At which biaxial strain in the (001) plane does the in-plane stress of Al2AsP (P-4m2) come to -1.4 GPa, within 0.3 GPa? Calculations with optB86b-vdW in VASP 6.6.1 give the answer. Calculations are available only at the following settings: -2.4, -1.2, +1.2 and +2.4 %.

Starting at -2.4 %, we obtain -3.1 GPa. The value so far is too low. Since more stretching needs more tensile stress, the next run moves to +1.2 %, which gives 1.3 GPa. Drawing a straight line through the last two results, we expect the target at about -1.0 %. The run at -1.2 %, the nearest setting we can use, gives -1.5 GPa. With this result the target of -1.4 GPa is met, and the search ends.